### Finding a crystal with a target volume per atom among crystals that contain lutetium

Here the search runs over crystals, not settings: 8 crystals that contain lutetium, each calculated in turn with SevenNet-l3i5 in SevenNet, until one has a volume per atom of 13.297 Å³ within 0.200 Å³.

Each candidate's mean atomic mass is already available:

| candidate | mean atomic mass (u) |
|---|---|
| LuNi2B2C (I4/mmm) | 54.33 |
| Lu2Zr2O7 (Fd-3m) | 58.58 |
| LuTaO4 (Cmmm) | 69.99 |
| LuAu (CsCl type) | 185.97 |
| LaLuY2O6 (P3m1) | 58.77 |
| La2LuScO6 (P-6m2) | 59.37 |
| LuNi5 (P6/mmm) | 78.07 |
| LuAl3O6 (R3) | 35.19 |

For crystals that contain lutetium, earlier results suggest that the volume per atom is mostly larger when the mean atomic mass is higher. We let this guide the search.

1. Starting with LuTaO4, we get a volume per atom of 13.010 Å³.
2. That is too low, so the next crystal should have a higher mean atomic mass: LuNi5, with 78.07 u. It gives 13.208 Å³.

That is close enough to the target of 13.297 Å³, so this crystal is the answer.